### Search among crystals that contain tin for a target minimum direct gap

A crystal with a minimum direct gap of 1.638 eV, to within 0.080 eV, is to be found among 8 crystals that contain tin. Each candidate is calculated in turn with vdW-DF in SIESTA 5.4.2. The crystal structures had been relaxed with PBE before these calculations.

Known values of the mean atomic mass for the candidates are given in the following table.

```
candidate	mean atomic mass (u)
ZrSn2Pb3O9 (Pmm2)	73
Sr2HfSnO6 (I4/m)	57
Sr2ZrSnO6 (Amm2)	48
Sn2SeS (Pmn2_1)	87
SnPb4SeS4 (I4mm)	115
HfSiGeSnO8 (Cm)	44
Ge2SnTe2Se (P3m1)	100
MgCdSn2O6 (R3)	47
```

For crystals that contain tin, earlier results indicate that the minimum direct gap mostly falls as the mean atomic mass rises. Candidates were therefore chosen on this basis.

Sr2HfSnO6 is calculated first. A minimum direct gap of 3.968 eV is obtained. Since the value is too high, a candidate with a higher mean atomic mass is chosen. SnPb4SeS4 (115 u) gives 0.547 eV. The straight line through the two latest results indicates a mean atomic mass of about 97 u. Among those left, Ge2SnTe2Se, at 100 u, is nearest. It yields 0.677 eV. With the result too low, ZrSn2Pb3O9 is taken next, as its mean atomic mass of 73 u is lower. It gives 1.680 eV. The target 1.638 eV is thereby met, so this crystal was taken as the one looked for.